This search looks for the biaxial strain in the (001) plane at which the strain normal to the plane of SiC (zinc blende) comes to -0.7 %, within 0.1 %. Each run uses PET-MAD-S 1.6+D3(BJ) in UPET 0.3.1. Only the values -2, -1, +1 and +2 % can be sampled in the calculations.

The first run, at -1 %, gives 0.7 %. The value so far is too high. We know that a crystal that is stretched in a plane usually gets thinner across it. The next run therefore used +2 %. It gave -1.5 %. A straight line through the last two runs reaches the target at about +0.9 %. The nearest available setting is +1 %, which gives -0.7 %. This meets the target of -0.7 % within the tolerance. The search ends.